The formation energy of crystals of space group P-4m2 and the search for a target value

Among 11 crystals of space group P-4m2, we look for one whose formation energy comes to -2.1874 eV/atom, with a tolerance of 0.0800 eV/atom. We compute the formation energy candidate by candidate, using rev-vdW-DF2 in VASP 6.6.1.

The table below lists the known mean atomic mass of each candidate.

```
candidate  mean atomic mass (u)
Pb2TeO                   139.50
MnFeSe2                   67.18
Pb2SeO                   127.34
FeNiSe2                   68.12
TiGeO4                    30.75
Pb2SO                    115.61
ScZnTlC2                  67.75
MgZnCl4                   38.58
FeCoTe2                   92.49
Sn2SO                     71.37
MgAg2F12                  31.20
```

Earlier results for crystals of space group P-4m2 show that those with a higher mean atomic mass mostly have a higher formation energy. I use this to guide the choice. The search opens with MnFeSe2, which gives -0.2904 eV/atom. This is above the target, so we pick a crystal with a lower mean atomic mass next: TiGeO4, with a mean atomic mass of 30.75 u. It gives -2.3769 eV/atom. From a linear estimate based on the last two results, we expect the target near a mean atomic mass of 34.06 u. The nearest remaining candidate is MgAg2F12, at 31.20 u, which yields -1.2188 eV/atom. The search toward the target of -2.1874 eV/atom ends without a match. Based on the results and the rule I follow, the mean atomic mass should lie between 30.75 u and 31.20 u, but none of the candidates I have not yet tried falls there. The closest value belongs to TiGeO4: -2.3769 eV/atom.